## Search for a target formation energy among crystals of space group P2/c

This entry documents a search among 11 crystals of space group P2/c for a formation energy of −1.68 eV/atom (tolerance 0.06 eV/atom), evaluating candidates individually with PBEsol in VASP. The table below lists, for each candidate, the volume per atom obtained in earlier calculations.

```
candidate	volume per atom (Å³)
Na3SbO4	12.32
Ti2SiGe3	15.07
TaBi2SbO8	15.73
AuPdSn8	24.20
TiTaSi4	14.04
Sc3AlN4	10.53
ZrHfSi4	15.97
Co2CuPtO4	9.89
NbAlO4	10.01
Sn4TeSeS2	26.05
NaAuTe4	30.83
```

Among crystals of space group P2/c, a larger volume per atom has mostly gone with a higher formation energy in earlier results, and the search uses this as a guide.

The search starts with NbAlO4, which gives −2.94 eV/atom.

Since the result is below target, AuPdSn8 is chosen for its larger volume per atom of 24.20 Å³. It gives −0.22 eV/atom.

A straight line through the last two results puts the target at a volume per atom of about 16.58 Å³. Of the remaining candidates, ZrHfSi4 comes nearest (15.97 Å³) and gives −0.64 eV/atom.

As the result exceeds the target, the next candidate should have a smaller volume per atom. Sc3AlN4, with 10.53 Å³, yields −1.84 eV/atom.

On a straight line through the last two points, the target corresponds to a volume per atom of approximately 11.26 Å³. The nearest remaining crystal, Na3SbO4 (12.32 Å³), gives −1.73 eV/atom.

This crystal is the one that was sought, and the search ends here.